This search finds the share of In replaced by Al for which the lattice parameter a of InP (zinc blende) equals 5.62 Å within 0.02 Å. Calculations: PBE, VASP 6.6.1. Calculations exist for 0, 25, 50, 75 and 100 % and for no other settings.

First run: 100 %, giving 5.51 Å. The first run used an end setting and gave a value that was too low. Only settings on one side remain. The next is 75 %, which gives 5.61 Å. This lies within the tolerance of the target. The search took two runs.